For Si2GeSnO8 (Pmmm), which strain along [010] under uniaxial stress gives a band gap of 2.221 eV? Within 0.005 eV is close enough. Calculations with PBEsol in GPAW 26.7.0 will tell. Calculations can be run at 0, +0.5, +1 and +1.5 %, and at no other setting.

The first run is at 0 %. It gives 2.287 eV.

Starting at an extreme setting gave a value that was too high. Only one direction is now open. The next run uses +0.5 % and returns 2.256 eV.

Fit a straight line to the last two points. It meets the target at about +1.06 %. So the next run is at +1 %, the nearest setting, and gives 2.224 eV.

This meets the target of 2.221 eV. We stop here.